The density of states near the Fermi level as a selection criterion for crystals that contain tungsten

The density of states near the Fermi level is to be calculated with PBE in FLEUR, one crystal at a time, until one of 9 crystals that contain tungsten is found with a value of 0.126 states/eV per atom, within 0.020 states/eV per atom. The structures used here had been relaxed beforehand with a different method, PBE+D3(BJ).

For every candidate, the mean atomic mass is known in advance:

```
candidate  structure  mean atomic mass (u)
TaWTe2S2       P-6m2                114.02
TaWSeS3         P3m1                 89.99
TaWSe2S2       P-6m2                 97.81
WMoS2O2        P-6m2                 62.65
WSnSe2S2       P-6m2                 87.44
WAsI           P-6m2                128.55
ReWSe4         P-6m2                114.32
NbWSe2S2       P-6m2                 83.13
WMoP2Cl2       P-6m2                 68.77
```

Among crystals that contain tungsten, a higher mean atomic mass has mostly gone together with a higher density of states near the Fermi level in earlier results. The search uses this as a guide.

Candidate 1 is WSnSe2S2, giving 0.295 states/eV per atom. The value is too high. We move to a lower mean atomic mass and take WMoP2Cl2 (68.77 u), which gives 0.674 states/eV per atom. The result for WMoP2Cl2 moved away from the target, against the rule of thumb, so the mean atomic mass is not all that counts. The search continues. Because the last result exceeds the target, WMoS2O2 is taken next for its lower mean atomic mass of 62.65 u. Its result is 0.113 states/eV per atom. The result matches the target of 0.126 states/eV per atom within the tolerance, and this crystal is the one sought. The search ends after three runs.